This section seeks the biaxial strain in the (001) plane that brings the strain normal to the plane of TaNbRu6 (P4/mmm) to -1.81 %, within 0.20 %. The calculations are done with LDA in GPAW. Within this work, runs are possible at -1.6, -0.8, +0.8 and +1.6 % and at no other settings.

The first run, at -0.8 %, gives 0.93 %. It is known that a crystal that is stretched in a plane usually gets thinner across it. With the present value too high, the next run therefore uses +0.8 %, which yields -0.92 %. From a straight line through the last two points, about +1.57 % should reach the target. Running at the nearest setting, +1.6 %, gives -1.79 %. Here the tolerance is met, and the search stops after three runs in total.